**The strain along [001] under uniaxial stress at which Y6ScGaN8 (C2/m) reaches the wanted uniaxial stress**

You wanted to know what strain along [001] under uniaxial stress brings the uniaxial stress of Y6ScGaN8 (C2/m) to −1.382 GPa, give or take 0.200 GPa. I ran PET-OMat-S+D3(BJ) calculations in UPET to find out. The set-up only allows runs at -1, -0.5, +0.5 and +1 %, so I can't check any intermediate values.

Starting at −1 %, I obtained −2.592 GPa. Because more stretching needs more tensile stress, a value that is too low tells you which side of the range to search. I therefore went to −0.5 % and got −1.327 GPa. That falls within the tolerance, so no further runs were needed. Exactly −1.382 GPa would, by interpolation between the runs, correspond to about −0.522 %.